There are 11 crystals that contain titanium to choose from. We look for one with a density of states near the Fermi level of 0.58 states/eV per atom, within 0.02 states/eV per atom. The density of states near the Fermi level is calculated with r2SCAN in the unnamed plane-wave code, one candidate at a time. The mean nearest-neighbour distance of each candidate was calculated earlier. The next table gives these values.

```
candidate           mean nearest-neighbour distance (Å)
Ti2NiPdSi4 (Pm)                                  2.4060
TiMo7 (P4/mmm)                                   2.7238
LiTi2 (I4/mmm)                                   2.7553
TiNbSiGe (Cmm2)                                  2.5713
TiSe2 (P4_2/mnm)                                 2.4917
TiNb3 (P4/mmm)                                   2.8373
Ti2InGe (P6_3/mmc)                               2.6218
TiH2 (rutile)                                    1.8158
TiWSi2 (P-6m2)                                   2.5768
TiS2 (P4_2/mnm)                                  2.3693
HfTi3CN3 (P4mm)                                  2.1046
```

Earlier results for crystals that contain titanium show a trend. Those with a larger mean nearest-neighbour distance mostly have a higher density of states near the Fermi level. We use this to choose the next candidate. We start with TiSe2. The result is 0.14 states/eV per atom. The last result is too low. We therefore try TiNb3, whose mean nearest-neighbour distance of 2.8373 Å is larger. This gives 1.59 states/eV per atom. The last two results give a linear estimate. The target should lie at a mean nearest-neighbour distance of about 2.5966 Å. Among those left, TiWSi2 is closest at 2.5768 Å. It yields 0.44 states/eV per atom. Draw a straight line through the last two points. It meets the target at a mean nearest-neighbour distance of about 2.6085 Å. We take Ti2InGe, with 2.6218 Å, which gives 0.59 states/eV per atom. This is the crystal we were looking for. The search stops here.